Screening of crystals of three elements for a target mean nearest-neighbour distance

A mean nearest-neighbour distance of 2.05 Å, within 0.03 Å, is the target for a search among 10 crystals of three elements. Each candidate is calculated in turn with RPBE in VASP. The mean atomic mass is already known for each candidate and is listed below.

```
candidate,mean atomic mass (u)
Ga3InAs4 (P-43m),78
AlGaO3 (R-3),29
Al2PN (P-4m2),25
Ti2Al5W (P4/mmm),52
TiTaC (P3m1),80
Mg4TeSe3 (R3m),58
MgGeN2 (P2_1/c),31
ScTaO4 (P-4m2),48
Co3InN (Pm-3m),61
TiMoN (R3m),53
```

Earlier results for crystals of three elements show that those with a higher mean atomic mass mostly have a larger mean nearest-neighbour distance. For crystals of three elements, this is used to guide the choice.

Calculation of the first candidate, TiMoN, yields 2.10 Å. As the last value lies above the target, ScTaO4, with a lower mean atomic mass of 48 u, follows. It yields 2.03 Å. This crystal is therefore the one sought, and the search ends after two runs.